One of 13 crystals that contain indium is to be found whose density is 5.9 g/cm³, to within 0.1 g/cm³. r2SCAN calculations in the unnamed code treat one candidate at a time. Already known for every candidate is its mean atomic mass:

| candidate | structure | mean atomic mass (u) |
|---|---|---|
| In2SbAs | P-4m2 | 106.6 |
| In2Sb | antifluorite | 117.1 |
| Ga3InAs4 | P-4m2 | 78.0 |
| InP3 | R-3m | 51.9 |
| InN | zinc blende | 64.4 |
| In4Bi3Sb | P-4m2 | 151.0 |
| InPd | CsCl type | 110.6 |
| In2Sb | P4/nmm | 117.1 |
| InP | rock salt | 72.9 |
| InCl | Cmcm | 75.1 |
| InB3As4 | Pmm2 | 55.9 |
| In3BiSb2 | P3m1 | 132.8 |
| InSe | P6_3/mmc | 96.9 |

Earlier results for crystals that contain indium show that those with a higher mean atomic mass mostly have a higher density. This guides the choice.

The search starts with In4Bi3Sb, which gives 6.6 g/cm³. To lower the result, the next crystal has a lower mean atomic mass: In3BiSb2, 132.8 u, giving 6.1 g/cm³. The result is above the target. A lower mean atomic mass is needed, so In2Sb (antifluorite) (117.1 u) comes next and gives 5.9 g/cm³. This crystal meets the target 5.9 g/cm³, and the search ends.